Candidate selection for a required maximum gap near the Fermi level among point defects in crystals that contain silicon

We require a crystal, from 8 point defects in crystals that contain silicon, whose maximum gap near the Fermi level is 0.536 eV (tolerance 0.060 eV). Each candidate is calculated in turn with CP2K at the PBE level.

Earlier calculations give the following values of distance to the site's neighbours for the candidates.

<table>
<tr><th>candidate</th><th>crystal structure</th><th>defect</th><th>mean distance to neighbours (Å)</th></tr>
<tr><td>Ti2Si3C5</td><td>R3m</td><td>16.7% In</td><td>2.22</td></tr>
<tr><td>SiGe</td><td>Cm</td><td>As-doped, cell of 36 atoms</td><td>2.51</td></tr>
<tr><td>SiGeN2O</td><td>P2_1</td><td>8.33% S</td><td>2.31</td></tr>
<tr><td>SiSnC2</td><td>P3m1</td><td>N-doped, cell of 32 atoms</td><td>2.12</td></tr>
<tr><td>SiGeO4</td><td>C2</td><td>Cl-doped, cell of 36 atoms</td><td>2.25</td></tr>
<tr><td>Si</td><td>diamond</td><td>1.85% P</td><td>2.37</td></tr>
<tr><td>Si2Ge</td><td>Pm</td><td>6.25% Ga</td><td>2.43</td></tr>
<tr><td>TiSiN2O</td><td>Cm</td><td>25% F</td><td>1.95</td></tr>
</table>

For point defects in crystals that contain silicon, previous results indicate that the maximum gap near the Fermi level is mostly smaller where the distance to the site's neighbours is larger. The choice of the next candidate follows this trend. We began with Si2Ge with 6.25% Ga, which gives 0.357 eV. Next comes Si with 1.85% P, chosen for its smaller distance to the site's neighbours of 2.37 Å because the last result was too low, and it yields 0.568 eV. This crystal fits the target, and the search stops here.